### Tuning the density of InN (rock salt) by varying the pressure

Search over pressure for InN (rock salt), target density 8.487 g/cm³ within 0.030 g/cm³, using SevenNet-0 in SevenNet 0.13.0. The settings are limited to 0, 3, 6 and 12 GPa.

At 0 GPa the result is 8.184 g/cm³. The value is too low. Since pressure raises the density, the next setting is 3 GPa, which gives 8.331 g/cm³. By a linear estimate the target lies at about 6.2 GPa. Next run at 6 GPa, the nearest setting: 8.469 g/cm³. That meets the target of 8.487 g/cm³ within tolerance after three runs. Search complete.